## Screening crystals that contain copper for a specified minimum optical phonon frequency

Exercise: which of 10 crystals that contain copper has a minimum optical phonon frequency of 57.12 cm⁻¹, within 3.00 cm⁻¹? The minimum optical phonon frequency is calculated with PET-OMat-S+D3(BJ) in UPET 0.3.1, one candidate at a time. From earlier calculations, the candidates have the following values of mean nearest-neighbour distance.

```
candidate           mean nearest-neighbour distance (Å)
RbTiCuN2 (P-4m2)                                  2.194
CuSi2P3 (Imm2)                                    2.224
LuCuPI (P3m1)                                     2.415
CdCu4HgSi2Se8 (Pm)                                2.369
GaCuW2O8 (P2)                                     1.918
K3Cr2CuO8 (P-3m1)                                 1.921
ZnInCuSe3 (Cm)                                    2.438
Ga2Cu2Se3S (C2)                                   2.325
ZnCu2GeTe4 (I-42m)                                2.564
ZnCdCu4Si2Se8 (Pm)                                2.351
```

For crystals that contain copper, earlier results show that those with a larger mean nearest-neighbour distance mostly have a lower minimum optical phonon frequency, so the choice follows mean nearest-neighbour distance.

The first candidate is LuCuPI, with a minimum optical phonon frequency of 21.64 cm⁻¹. Since the value is too low, RbTiCuN2 follows, its mean nearest-neighbour distance being smaller at 2.194 Å. It yields 67.39 cm⁻¹. The last two results, on a straight line, meet the target at a mean nearest-neighbour distance of about 2.244 Å. Nearest among those left: CuSi2P3, 2.224 Å, giving 92.94 cm⁻¹. The value for CuSi2P3 is further off than before, against the rule of thumb. Mean nearest-neighbour distance is not all that matters, and the search continues. To bring the value down, we choose a larger mean nearest-neighbour distance. CdCu4HgSi2Se8 has 2.369 Å and gives 24.01 cm⁻¹. A straight line through the last two results puts the target at a mean nearest-neighbour distance of about 2.299 Å. Of the crystals left, Ga2Cu2Se3S comes nearest (2.325 Å), and it gives 55.05 cm⁻¹. This is the one looked for. It agrees with 57.12 cm⁻¹ within the tolerance.